### Pressure as a means to set the lattice parameter a of MgF2 (rutile)

At which pressure does the lattice parameter a of MgF2 (rutile) reach 4.5697 Å, within 0.0060 Å? We answer this with r2SCAN calculations in VASP 6.6.1. Calculations are available only at 0, 2.5, 5 and 10 GPa.

The run at 5 GPa returns 4.5366 Å.
The result so far is too low. Given that pressure usually shortens the lattice parameters, 0 GPa is run next and yields 4.6047 Å.
A linear estimate from the last two runs points to about 2.6 GPa. We run the nearest setting, 2.5 GPa, and obtain 4.5693 Å.
This is within tolerance, and the search ends.

The following table collects all runs above, in order of execution.

```
pressure (GPa)	a (Å)
5	4.5366
0	4.6047
2.5	4.5693
```